Which of 10 crystals that contain sulfur has a transverse speed of sound of 1.681 km/s, within 0.050 km/s? To find out, the transverse speed of sound is calculated with PBEsol in VASP, one candidate at a time.

The table below lists the mean atomic mass of each candidate, which is already known.

```
candidate    structure  mean atomic mass (u)
LiScS2            R-3m                 29.00
BaTiS3            P4mm                 56.28
Zn3Be2Se4S       I-4m2                 56.21
Cd2SeS              Cm                 83.96
AlGaCdS4           I-4                 48.19
AlCuS2          Pmn2_1                 38.66
Cd4TeSe2S        P-42m                 95.91
NbInS2O2          P2_1                 50.64
Na2CuPS4           I-4                 33.59
Mg2ZnCdS2O2         Pm                 40.31
```

Earlier results for crystals that contain sulfur offer a useful guide: among them, a higher mean atomic mass mostly goes with a lower transverse speed of sound. That pattern shapes the choice of which candidate to try.

1. The calculation begins with AlCuS2 and returns 2.983 km/s.
2. Being too high, the result points towards a higher mean atomic mass, so Cd4TeSe2S is tried next. Its mean atomic mass is 95.91 u, and it yields 1.659 km/s.

At 1.659 km/s, Cd4TeSe2S hits the target, and it took two runs to find it.